Among 12 crystals that contain tin, I looked for one with a bulk modulus of 45.58 GPa, within 5.00 GPa. I calculated the bulk modulus with PET-OMat-S+D3(BJ) in UPET 0.3.1, one candidate at a time.

Earlier calculations give the mean nearest-neighbour distance for all candidates. I list them below.

| candidate | structure | mean nearest-neighbour distance (Å) |
|---|---|---|
| GeSnS4 | P2/m | 2.461 |
| ZrSn4S10 | P-3m1 | 2.577 |
| Mg2SnBr6 | C2/m | 2.719 |
| Ge2SnN4 | P2_1/m | 1.872 |
| MgSnN2 | R-3m | 2.227 |
| GeSn5C4 | I-4 | 2.241 |
| HfSnSeS3 | C2/m | 2.569 |
| Cd2GeSnP4 | Aem2 | 2.394 |
| SiGeSn2 | R3m | 2.617 |
| Sn2Se3S | Cm | 2.668 |
| ZrSnS4 | P2/m | 2.557 |
| Ge3Sn3N8 | Imm2 | 2.002 |

The choice of candidates follows earlier results for crystals that contain tin: there, those whose mean nearest-neighbour distance is larger mostly have a bulk modulus that is lower. First I calculated MgSnN2 and got 164.91 GPa. The result was above the target, so the next run was Mg2SnBr6, with its larger mean nearest-neighbour distance of 2.719 Å. It gave 16.91 GPa. The last two results place the target at a mean nearest-neighbour distance of about 2.624 Å on a straight line. Nearest among the remaining crystals is SiGeSn2 (2.617 Å), which gave 51.05 GPa. A straight line through the last two results puts the target at a mean nearest-neighbour distance of about 2.633 Å. Of the candidates left, Sn2Se3S comes nearest with 2.668 Å, and it gave 37.25 GPa. After four runs, I stopped the search without a match. Judging from the results so far and the rule that guided the search, the wanted crystal should have a mean nearest-neighbour distance between 2.617 Å and 2.668 Å, but none of the untried candidates lies in that range. The closest result was that of SiGeSn2, at 51.05 GPa.